Matching a set band gap within crystals of space group Cm

The task is to find, among 10 crystals of space group Cm, the one with a band gap of 2.80 eV within 0.10 eV. Calculations with TASK in GPAW treat the candidates one by one. A separate method, PBEsol, supplies the relaxed crystal structures used here.

For every candidate, the mean atomic mass is already known and appears in the table.

| candidate | mean atomic mass (u) |
|---|---|
| Mg2ZnHgSe4 | 78.8 |
| Mg2ZnHgS4 | 55.4 |
| Zn4CdTe5 | 101.2 |
| Li2HgSiTe3S | 82.2 |
| Mg2ZnHgTe4 | 103.1 |
| ScAlGaInO6 | 35.2 |
| Ga4SbAsP2 | 67.2 |
| Mg4TeS3 | 40.1 |
| MgZnCd2Te4 | 103.1 |
| Au2HgSiTe3S | 129.7 |

The search relies on a trend from earlier results for crystals of space group Cm: where the mean atomic mass is higher, the band gap is mostly smaller.

A calculation for Ga4SbAsP2, the first candidate, gives a band gap of 1.02 eV. Since the value lies below the target, the search picks ScAlGaInO6, whose mean atomic mass of 35.2 u is lower. It gives 4.77 eV. The last two results, joined by a straight line, point to a mean atomic mass of about 52.0 u. Mg2ZnHgS4 (55.4 u) lies nearest and gives 2.86 eV. This matches the target of 2.80 eV, and the search ends after three runs.